There are 13 candidates, all of them aluminium vacancies. We want one with a defect formation energy of 6.02 eV, accurate to 0.30 eV. The calculations use MACE-MPA-0, run in MACE. For each candidate, the outward shift of the neighbours is known from earlier work. We list them here.

```
candidate,crystal structure,defect,mean outward shift of neighbours (Å)
ScAlN2,P-4m2,"Al vacancy, cell of 31 atoms",0.53
Al10WMo,P312,"Al vacancy (site 2 of 5), cell of 35 atoms",-0.04
Al4Ga4AsP7,P3m1,"Al vacancy (site 2 of 4), cell of 47 atoms",-0.12
AlIn2Sb3,P3m1,"Al vacancy, cell of 23 atoms",-0.23
ZnAl2S4,spinel,"Al vacancy, cell of 27 atoms",0.04
TiTa4Al18W,Cmmm,"Al vacancy (next to 8 Al and 4 Ta), cell of 47 atoms",-0.05
Al4GaAs5,Imm2,"Al vacancy (site 1 of 2), cell of 29 atoms",-0.24
InAlN2,I-42d,"Al vacancy, cell of 31 atoms",0.22
ScAl3O6,R3,"Al vacancy (site 3 of 3), cell of 39 atoms",0.11
Al3CoCu2,P4/mmm,"Al vacancy (next to 6 Al and 8 Cu), cell of 23 atoms",-0.07
TiAl2Co3,Pmma,"Al vacancy (site 1 of 2), cell of 23 atoms",-0.01
AlP,NiAs type,"Al vacancy, cell of 71 atoms",0.11
Al2InSb3,P3m1,"Al vacancy (site 2 of 2), cell of 23 atoms",-0.22
```

Among aluminium vacancies, a larger outward shift of the neighbours mostly goes with a higher defect formation energy. This is known from earlier results. It helps us choose the next candidate. We start with the Al vacancy in InAlN2. The calculation gives 8.78 eV. Too high. Next comes the Al vacancy in ZnAl2S4, with a smaller outward shift of the neighbours of 0.04 Å. It yields 6.06 eV. That is close enough to 6.02 eV. This crystal is our answer.